The question addressed here is what pressure gives BaIBr (half-Heusler) a volume per atom of 42.2 Å³, to within 0.6 Å³. Each step is a calculation with r2SCAN, carried out in VASP. The available settings are limited to 0, 2, 4 and 8 GPa.

The search begins at 0 GPa, which yields 43.9 Å³.
The value so far is too high. Since pressure lowers the volume per atom, the next run used 2 GPa, which gave 40.8 Å³.
Neither 0 GPa nor 2 GPa gives a result within the tolerance, although 42.2 Å³ lies between them. Of the two, 2 GPa is nearer, with 40.8 Å³. A linear estimate between the two results puts the target at about 1.1 GPa.